To identify which of 11 crystals that contain selenium has a maximum zone-centre phonon frequency without LO shift of 269.3 cm⁻¹ within 7.0 cm⁻¹, we calculate the candidates one at a time with PET-MAD-S 1.6 in UPET 0.3.1. We collect the volume per atom of the candidates, taken from earlier calculations, in the following table.

| candidate | volume per atom (Å³) |
|---|---|
| Hg4TeSeS2 (P3m1) | 29.271 |
| Cu2GePbSe4 (I-4) | 25.363 |
| ZnCd3Se4 (P-43m) | 27.163 |
| Ge3SeS2 (P-3m1) | 20.735 |
| GeSn4Te4Se (I4mm) | 30.714 |
| Cu3SeC (Amm2) | 12.601 |
| LiGaSe2 (I-42d) | 23.406 |
| Cd4TeSe2S (Cm) | 29.388 |
| ZnPbTeSe (P3m1) | 33.762 |
| Zn3Te2Se (I-4m2) | 26.525 |
| Mg5TeSe2S2 (I4mm) | 20.834 |

We rely on earlier results for crystals that contain selenium, in which a larger volume per atom mostly accompanies a lower maximum zone-centre phonon frequency without LO shift, to select among the candidates. Starting with Cd4TeSe2S, we find a maximum zone-centre phonon frequency without LO shift of 258.3 cm⁻¹. Being below the target, this points to a crystal with a smaller volume per atom, and Hg4TeSeS2, at 29.271 Å³, yields 269.3 cm⁻¹. This crystal therefore matches the target of 269.3 cm⁻¹, and the search stops after two runs.